I searched 11 crystals of space group P3m1 for one with a density of 5.1 g/cm³, allowing 0.1 g/cm³ either way. The density of each candidate came from a separate PET-OMat-S+D3(BJ) calculation in UPET. What we did know from the start is the mean atomic mass of each crystal:

| candidate | mean atomic mass (u) |
|---|---|
| ScGaN2 | 35.67 |
| ScAl3N4 | 22.74 |
| Zn2BeSeS2 | 47.14 |
| Si3GeC4 | 25.62 |
| Ga3AsP2 | 57.67 |
| Sn4TeS7 | 68.91 |
| AlGaIn2Se3S | 74.41 |
| Cd2HgTe3 | 134.70 |
| GaAlAs2 | 61.64 |
| Cd2AsBr | 94.91 |
| Bi5SbTe7Se2 | 147.85 |

A helpful pattern from earlier work on crystals of space group P3m1 is that those with a higher mean atomic mass mostly have a higher density. We can use that to decide which candidate to try.

I started with ScAl3N4, which gives 3.3 g/cm³. Too low, so the next choice is a crystal whose mean atomic mass is higher. That is Cd2AsBr, at 94.91 u, and it comes out at 5.1 g/cm³. This is close enough to the target of 5.1 g/cm³, so the search ends here, after two runs.